Target: a transverse speed of sound of 2.083 km/s, within 0.030 km/s, among 10 crystals that contain mercury. Candidates are computed in turn with Stillinger-Weber in LAMMPS.

The table lists the mean nearest-neighbour distance of each candidate, as known from earlier calculations.

| candidate | structure | mean nearest-neighbour distance (Å) |
|---|---|---|
| Hg6SeS5 | P3m1 | 2.54 |
| Zn5Cd2HgS8 | Pm | 2.37 |
| CdHgTeS | R3m | 2.60 |
| Zn3Cd6HgTe8Se2 | C2 | 2.67 |
| ZnHg4Te4Se | I-4 | 2.65 |
| CdHg4S5 | Imm2 | 2.53 |
| Zn3CdHgS5 | R3m | 2.38 |
| Cd2Hg2SeS3 | Cm | 2.54 |
| Zn3CdHgSe5 | Imm2 | 2.50 |
| Zn5HgSe2S4 | P3m1 | 2.38 |

Earlier results for crystals that contain mercury show that a larger mean nearest-neighbour distance mostly goes with a lower transverse speed of sound, which guides the choice. First candidate: Zn3Cd6HgTe8Se2, with a transverse speed of sound of 1.863 km/s. Since the result falls short of the target, the next candidate is chosen with a smaller mean nearest-neighbour distance. This is CdHgTeS, with a mean nearest-neighbour distance of 2.60 Å, and its calculation yields 1.752 km/s. Against the rule of thumb, CdHgTeS lands further from the target. The mean nearest-neighbour distance alone does not decide the result, and the search continues. To go up, the next choice is Zn3CdHgSe5, whose mean nearest-neighbour distance of 2.50 Å is smaller. It gives 2.074 km/s. This crystal fits the target, so the search stops here.